This section finds the biaxial strain in the (10-10) plane at which the minimum direct gap of GaInCd2O5 (P6_3/mmc) comes to 0.30 eV, within 0.01 eV, using calculations with PBE in VASP. Calculations are available only at -0.8, 0, +0.8 and +1.6 %.

The calculation at 0 %, the first in the series, gives 0.27 eV. That is too low. To find out which way the value moves, a second run is made at +1.6 %, and it gives 0.19 eV. On a straight line through the last two runs, the target falls at roughly −0.60 %. The next run is therefore at −0.8 %, which gives 0.30 eV. That is close enough to the target of 0.30 eV, and the search stops here.